At which biaxial strain in the (001) plane does the strain normal to the plane of MgZnO2 (Pm) reach 0.6 %, within 0.1 %? Calculations with PBE in VASP can answer this. Runs were possible at a fixed set of settings only. These were -1, -0.5, +0.5 and +1 %.

The search begins at +1 %, with a result of -0.6 %.
The current value is too low. Here the physics helps, since a crystal that is stretched in a plane usually gets thinner across it. The next setting is therefore -0.5 %. It gives 0.3 %.
A linear estimate from the last two results points to about -1.00 %. We run the closest setting, -1 %, and get 0.6 %.
That meets the target of 0.6 %, so the search is over.

Below is a list of every run, from first to last.

```
strain (%)  normal strain (%)
1                        -0.6
-0.5                      0.3
-1                        0.6
```